At what strain along [111] under uniaxial stress does the volume per atom of CoSi (P2_13) reach 10.58 Å³ within 0.01 Å³? Runs with r2SCAN in GPAW settle this. Calculations are available only at -1, 0, +1 and +2 %, so the answer must be chosen from these settings.

The search begins at +1 % with a value of 10.67 Å³. The value so far is too high. Since stretching a crystal usually gives it more volume, the next run uses -1 %, which gives 10.57 Å³. This agrees with the target of 10.58 Å³ within the tolerance, so the search ends after two runs.